The aim here is to identify, among 13 crystals of space group P6_3/mmc, a crystal whose volume per atom equals 10.1 Å³ within 0.7 Å³. Candidates are calculated one after another with PBE in VASP 6.6.1.

For each candidate, the mean atomic mass is already available and is listed below.

```
candidate	mean atomic mass (u)
LaNiAs	90.84
LaGaFe3Ni2	70.51
CsZrCl3	66.10
NdZn2Ni6Cu3	68.15
V2Al3C4	25.65
ScGaO3	32.54
LaScO3	46.37
La2Ir2I	157.83
Mg3Cd	46.33
Hf2Cr3Si	90.18
YGa9Co	70.49
Ti4AlC3	31.81
Zr6Hf3NiW4	134.06
```

Earlier results for crystals of space group P6_3/mmc show that those with a higher mean atomic mass mostly have a larger volume per atom, and this guides the choice of candidates. Mg3Cd is calculated first and gives 21.8 Å³. The result lies above the target. A candidate with a lower mean atomic mass is therefore selected, namely V2Al3C4, at 25.65 u, and its calculation yields 10.4 Å³. This crystal thus satisfies the criterion, and the search ends here.